The density of crystals that contain carbon and the search for a target value

Among 13 crystals that contain carbon, we search for one with a density of 1.7 g/cm³ within 0.3 g/cm³, calculating each candidate separately with PBE in Quantum ESPRESSO. The mean atomic mass is already known for each candidate and is listed in the table below.

| candidate | structure | mean atomic mass (u) |
|---|---|---|
| NaCNO | R3m | 16.25 |
| SiCO4 | I-4 | 17.35 |
| Sc3NiBC3 | Cm | 30.05 |
| SiGeC14 | Imm2 | 16.80 |
| Nb3Ru2C2N3 | Amm2 | 54.69 |
| CsRbPdC2 | P3m1 | 69.76 |
| VC | rock salt | 31.48 |
| Zr6AlSiC4 | P-6m2 | 54.20 |
| Ti3V3C2N4 | C2/m | 31.37 |
| TaCrCN | Pmm2 | 64.74 |
| Na6TeC | P-6m2 | 34.69 |
| Nb2CN | Amm2 | 52.96 |
| GaBC | P-6m2 | 30.85 |

The choice was guided by earlier results for crystals that contain carbon, among which those with a higher mean atomic mass mostly also have a higher density.

The first calculation, for CsRbPdC2, gives 4.0 g/cm³.

Since the value is too high, the next candidate is Nb2CN, with a lower mean atomic mass of 52.96 u. Its result is 7.8 g/cm³.

The result of Nb2CN goes against the rule of thumb and lies further from the target, so the mean atomic mass does not explain everything. The search continues. Since the value is too high, the next candidate is NaCNO, with a lower mean atomic mass of 16.25 u. Its result is 1.8 g/cm³.

This crystal is therefore the one the search was looking for.